## Finding the biaxial strain in the (0001) plane that gives AlGa2In3P6 (P31m) a desired minimum direct gap

This section seeks the biaxial strain in the (0001) plane at which AlGa2In3P6 (P31m) attains a minimum direct gap of 1.055 eV, to within 0.008 eV, using optB86b-vdW as implemented in VASP. Before these calculations were carried out, the crystal structures had been relaxed with a different method, PBEsol. Calculations are available only at -2, -1, 0, +1 and +2 %, so the answer can be given only in terms of these settings.

The first run, at +2 %, gives 0.834 eV.

The opening run used a setting at the limit of the range, and its value turned out to be too low. This left only one side of the range open, so the search moved on to +1 %, where the value was 0.920 eV.

From a straight line through the last two results, the target should be reached at about -0.6 %, and the run at the nearest available setting, -1 %, yields 1.052 eV.

With this value inside the tolerance, the search is complete, having taken three runs in total.